**Finding the biaxial strain in the (001) plane that gives ZrO2 (Pca2_1) a target volume per atom**

Which biaxial strain in the (001) plane brings the volume per atom of ZrO2 (Pca2_1) to 11.496 Å³, give or take 0.020 Å³? The answer comes from PBE calculations in SIESTA 5.4.2. No values are stored for settings other than -1, -0.5, 0, +0.5 and +1 %.

At 0 %, the starting run gives 11.671 Å³. The value so far is too high. Since stretching a crystal usually gives it more volume, the next run uses −1 %, which gives 11.506 Å³. Since this lies within the tolerance of the target, no further runs are needed.